This section describes how I searched for the biaxial strain in the (0001) plane at which the minimum direct gap of GaInSeS (R3m) equals 0.78 eV within 0.03 eV, with calculations at the LDA (VWN) level in FLEUR MaX-R8.1. The crystal structures had been relaxed with PBE+D3(BJ) before these calculations. Only -1.6, -0.8, 0, +0.8 and +1.6 % can be used as settings.

A first run at 0 % results in 0.56 eV. The value is too low. Since one run alone does not indicate the direction, I tried −0.8 % next and obtained 0.72 eV. That moved the result toward the target without reaching it, so the next run was further along, at −1.6 %. It yields 0.88 eV. I could not find a setting within the tolerance. The target of 0.78 eV falls between the results for the adjacent settings −1.6 % and −0.8 %. The nearest result is that of −0.8 %, 0.72 eV. Linear interpolation between the two gives an estimate of about −1.10 % for the target.